A target effective hole mass among crystals that contain cadmium

The search covers 13 crystals that contain cadmium and seeks an effective hole mass of 0.54 mₑ, within 0.02 mₑ. The effective hole mass of each candidate is calculated separately with TPSS in VASP.

The following table reports the band gap of each candidate from earlier calculations.

```
candidate           band gap (eV)
MgCd2Se2S (P3m1)             0.44
MgCdSnO3 (Pmm2)              0.79
CdSe (zinc blende)           0.71
MgZnCd8Se10 (Pm)             0.86
Zn2CdS3 (P3m1)               1.57
Mg3CdSe4 (Cm)                2.14
CdPbSe2 (R-3m)               0.58
CdS (zinc blende)            1.24
Cd3Te2Se (Imm2)              0.67
Zn3CdO4 (I-42m)              0.30
CdSe (wurtzite)              0.77
Mg3CdSe2S2 (Cm)              2.38
Mg3CdSe2S2 (Pm)              2.20
```

Earlier results for crystals that contain cadmium show that those with a larger band gap mostly have a larger effective hole mass. This guides the choice of candidates. The first candidate is CdS, with an effective hole mass of 0.32 mₑ. Because the result is too low, Zn2CdS3 is calculated next. Its band gap of 1.57 eV is larger, and it yields 0.52 mₑ. The target of 0.54 mₑ is met by Zn2CdS3 at 0.52 mₑ. In total, two runs were needed.